**Finding the share of Te replaced by Se at which HgTe (zinc blende) reaches a target mean nearest-neighbour distance**

Target: a mean nearest-neighbour distance of 2.8020 Å for HgTe (zinc blende), within 0.0080 Å. Setting to vary: share of Te replaced by Se. Each value is calculated with LDA in CP2K. Runs are possible only at 0, 25, 50, 75 and 100 %.

Starting at 25 % gives 2.7162 Å. That is below the target. A single run cannot tell the direction, so we also try 50 %. It gives 2.6909 Å. Wrong direction. Next run: 0 %, on the other side. Result: 2.8041 Å. That is close enough to 2.8020 Å. We stop here.